For NiPtO4 (C2/m), the density is to be brought to 7.934 g/cm³, within 0.010 g/cm³, by varying the biaxial strain in the (100) plane. Calculations with PBE+D3(BJ) in VASP 6.6.1 supply the values. Runs can be performed at -3, -2, -1 and 0 % and at no other settings.

A first calculation at -2 % yields 8.021 g/cm³. So far the result is too high. It is known that stretching a crystal usually lowers its density. The search therefore moves to -1 %, which gives 7.934 g/cm³. The target was 7.934 g/cm³. This result is within the tolerance, so no further run is needed.